Which strain along [0001] under uniaxial stress gives PbTe (NiAs type) a mean nearest-neighbour distance of 3.2221 Å, within 0.0006 Å? To find out, we ran LDA calculations in SIESTA at several settings. The calculations are restricted to the following settings: -2, -1, 0, +1 and +2 %.

A first calculation at 0 % gives a value of 3.2278 Å. With the value too high, the choice of the next setting follows from the fact that stretching a crystal usually moves its atoms apart. Accordingly, −2 % is tried next, and it yields 3.2223 Å. This is within the tolerance of the target, so the search ends here.